Which of the 12 crystals of three elements has a density of 5.502 g/cm³, within 0.200 g/cm³? To answer this, candidates were calculated one after another with r2SCAN+rVV10 in VASP 6.6.1. The candidates and their known mean atomic masses are listed in the table below.

| candidate | structure | mean atomic mass (u) |
|---|---|---|
| ZrHgCl6 | P4/mmm | 63.1 |
| HgGeCl4 | I-4 | 69.2 |
| KMgF3 | cubic perovskite | 24.1 |
| SrSiI6 | R-3m | 109.6 |
| GeSb2Te4 | I422 | 118.1 |
| Ta2PtN4 | P4/mmm | 87.6 |
| Al2SbP3 | P-3m1 | 44.8 |
| LaAgS2 | I4_1/amd | 77.7 |
| YBeCl5 | P4/mmm | 39.3 |
| SrSiH6 | R-3m | 15.2 |
| ZnHg2Te3 | P-3m1 | 141.6 |
| AlGa2P3 | Cmmm | 43.2 |

Earlier data for crystals of three elements suggest that the mean atomic mass and the density vary together: where the mean atomic mass is higher, the density is mostly higher as well. The choice of candidates followed this pattern.

For the first candidate, KMgF3, the calculation gave 3.243 g/cm³.

To raise the value, a candidate with a higher mean atomic mass was selected. Al2SbP3, with 44.8 u, gave 4.150 g/cm³.

Linear estimation from the two most recent results points to a mean atomic mass of about 75.7 u. Among the remaining crystals, LaAgS2, with 77.7 u, is closest and gave 5.407 g/cm³.

This crystal thus satisfies the target of 5.502 g/cm³ and concludes the search.